Target volume per atom of MgCd (P3m1) and the corresponding biaxial strain in the (0001) plane

We require the biaxial strain in the (0001) plane that brings the volume per atom of MgCd (P3m1) to 23.275 Å³ (tolerance 0.050 Å³). Runs were made with the chgnet package at the CHGNet 0.3.0 level. Only the settings 0, +1.5, +3 and +4.5 % are available for calculation.

We began at 0 %, which gives 22.361 Å³. With the current result too low, the search moves to +3 %, because stretching a crystal usually gives it more volume. The new value is 22.936 Å³. Drawing a straight line through the two most recent results puts the target near +4.8 %. At +4.5 %, the closest available setting, the result is 23.262 Å³. That is close enough to the target, and the search stops at this point.